This entry searches 10 crystals of space group R3m that contain sulfur for a band gap of 0.696 eV within 0.030 eV. Each candidate is calculated in turn with PBEsol in CP2K 2026.2.

The candidates and their mean atomic masses, known in advance:

```
candidate   mean atomic mass (u)
LiSbS2                        48
Cd5Te2Se2S                   101
Cd5Se2S3                      82
Hg5Se2S3                     126
CdZnS2                        60
Hg5Te2Se2S                   145
Mg3Hg2SeS4                    68
Tl3AsS3                      112
Zn5Te2Se2S                    77
CrAgS2                        56
```

In earlier results for crystals of space group R3m that contain sulfur, those whose mean atomic mass is higher mostly have a smaller band gap. The selection follows this rule, restricted to crystals of space group R3m that contain sulfur. The first candidate is Hg5Te2Se2S, with a band gap of 0.000 eV. The next candidate, Cd5Te2Se2S, has a lower mean atomic mass of 101 u and gives 0.000 eV. This is too low, so a crystal with a lower mean atomic mass is next: LiSbS2, with 48 u. It gives 0.801 eV. The last two results, joined by a straight line, point to a mean atomic mass of about 55 u. Of the remaining crystals, CrAgS2 (56 u) is nearest, with 0.714 eV. The value lies within the tolerance, so this crystal is the answer to the search.